Using PBE in GPAW, the pressure was adjusted from run to run to bring the density of AlGa5As4P2 (R3) to 4.56 g/cm³, within 0.02 g/cm³. The available settings are limited to 0, 2, 4 and 6 GPa.

The first run, at 0 GPa, gives 4.44 g/cm³. It is known that pressure raises the density. As the value at this point was too low, 4 GPa was chosen next and returned 4.68 g/cm³. On a straight-line estimate the target falls at about 2.0 GPa, so the next run is at the nearest setting, 2 GPa. It gives 4.56 g/cm³. That lies close enough to 4.56 g/cm³, and the search stops after three runs.